### Finding a crystal with the wanted minimum direct gap among crystals of three elements

The aim is to find, among 12 crystals of three elements, one whose minimum direct gap is 2.12 eV to within 0.20 eV. Each candidate is calculated in turn with G0W0@PBEsol, using VASP. For the structures, we relied on a prior relaxation with r2SCAN.

The mean atomic mass of each candidate is known beforehand and is shown below.

| candidate | mean atomic mass (u) |
|---|---|
| SrTiO3 (cubic perovskite) | 36.70 |
| MgZnO2 (Pmc2_1) | 30.42 |
| ScNbO4 (P-4m2) | 33.64 |
| TiRuTe (half-Heusler) | 92.18 |
| Cs2PtC2 (P-3m1) | 96.98 |
| CsSnBr3 (cubic perovskite) | 98.27 |
| Si3GeO8 (C2/m) | 23.74 |
| InAlN2 (P3m1) | 42.45 |
| LaNbO4 (I4_1/a) | 49.30 |
| TiSnS4 (P-4m2) | 49.14 |
| NaBiO3 (R-3c) | 55.99 |
| CaTiO3 (cubic perovskite) | 27.19 |

For crystals of three elements, earlier calculations suggest that the mean atomic mass and the minimum direct gap tend to move in opposite directions: a higher mean atomic mass mostly means a smaller minimum direct gap. That guides which candidate to try.

The search begins with SrTiO3. Its minimum direct gap is 3.70 eV. The value lies above the target, and NaBiO3, whose mean atomic mass of 55.99 u is higher, is tried next. The result is 1.16 eV. A linear estimate based on the last two results gives a mean atomic mass of roughly 48.70 u. Among those left, TiSnS4 is closest at 49.14 u. Its result is 1.45 eV. Below the target. InAlN2 has a lower mean atomic mass, 42.45 u, and gives 1.81 eV. No candidate left to try has a mean atomic mass between 36.70 u and 42.45 u, which is where the results so far and the search rule place the wanted crystal. The search therefore ends without finding it. For reference, the closest value was 1.81 eV, for InAlN2.